There are 12 silicon-doped crystals to choose from, and the goal is a substitution energy of 1.4 eV within 0.2 eV. Candidates are calculated in turn with MACE-MPA-0+D3(BJ) in MACE. Earlier calculations already provide the change in volume per atom of all candidates:

\begin{tabular}{lrrr}
\hline
candidate & crystal structure & defect & change in volume (\%) \\
\hline
InAlN2 & P3m1 & Si-doped, cell of 36 atoms & 4.41 \\
AlGaO3 & R3 & Si-doped, cell of 40 atoms & -0.09 \\
Al2GaIn2As5 & R3m & Si-doped, cell of 30 atoms & 0.03 \\
InAlSb2 & P-4m2 & Si-doped, −2.25\% biaxial strain in the (001) plane, cell of 32 atoms & -0.20 \\
Ga2In2TeSe3 & P3m1 & Si-doped, cell of 32 atoms & -0.56 \\
BiI & C2/m & Si-doped, cell of 24 atoms & -1.73 \\
GaN & zinc blende & Si-doped, cell of 32 atoms & 4.04 \\
Ga6AsN5 & P31m & Si-doped, cell of 36 atoms & -0.87 \\
SbPO4 & P2\_1/m & Si-doped, cell of 24 atoms & -1.99 \\
MgTiAu2Ge2 & R3m & Si-doped, cell of 24 atoms & -0.72 \\
AlGaCu2O4 & P-3m1 & Si-doped, cell of 32 atoms & -1.85 \\
GaInAs2 & P3m1 & Si-doped, cell of 36 atoms & -0.28 \\
\hline
\end{tabular}

Earlier results for silicon-doped crystals show that those with a larger change in volume per atom mostly have a higher substitution energy. That guides the choice of the next candidate.

1. The search begins with Si-doped Ga2In2TeSe3, which gives 0.9 eV.
2. The result is below the target, so I moved to a crystal with a larger change in volume per atom, namely Si-doped Al2GaIn2As5 at 0.03 %. It gives 1.3 eV.

With this result inside the tolerance, the search is complete after two runs.